## Biaxial strain in the (001) plane as a control of the mean nearest-neighbour distance in In5As4P (I-4m2)

At which biaxial strain in the (001) plane does the mean nearest-neighbour distance of In5As4P (I-4m2) come to 2.6658 Å, within 0.0020 Å? We answer this with PBE calculations in Quantum ESPRESSO. Calculations are available only at 0, +1.5, +3 and +4.5 %.

The calculation at 0 %, the starting point, gives 2.6539 Å.

It is known that stretching a crystal usually moves its atoms apart. As the result was too low, the search moved to +1.5 % and obtained 2.6667 Å.

With this, the search for 2.6658 Å is complete after two runs.

By interpolating between the runs, we estimate that exactly 2.6658 Å corresponds to about +1.39 %.